# A crystal with the wanted maximum zone-centre phonon frequency without LO shift, picked from crystals of space group P2_1/c that contain oxygen

Looking for a maximum zone-centre phonon frequency without LO shift of 1139 cm⁻¹ within 9 cm⁻¹ among 10 crystals of space group P2_1/c that contain oxygen, calculating one candidate at a time with PET-OMat-S in UPET.

Earlier calculations give the mean nearest-neighbour distance for all candidates, collected in this table.

| candidate | mean nearest-neighbour distance (Å) |
|---|---|
| HfVO4 | 1.9697 |
| MgAlPO5 | 1.6596 |
| TaFeO4 | 1.9950 |
| TaIrO4 | 2.0002 |
| ScNbO4 | 2.0200 |
| YNbO4 | 2.0372 |
| TaVO4 | 1.9991 |
| ZrO2 | 2.0979 |
| CrSe2O6 | 1.7578 |
| VWO4 | 1.9946 |

Earlier work on crystals of space group P2_1/c that contain oxygen suggests a rule of thumb: where the mean nearest-neighbour distance is larger, the maximum zone-centre phonon frequency without LO shift is mostly lower. We follow it here.

Run 1 is ZrO2, and the maximum zone-centre phonon frequency without LO shift comes out as 719 cm⁻¹.

Too low, so we chose MgAlPO5, with a smaller mean nearest-neighbour distance of 1.6596 Å. It gives 1140 cm⁻¹.

That matches 1139 cm⁻¹ within the tolerance, so this is our crystal.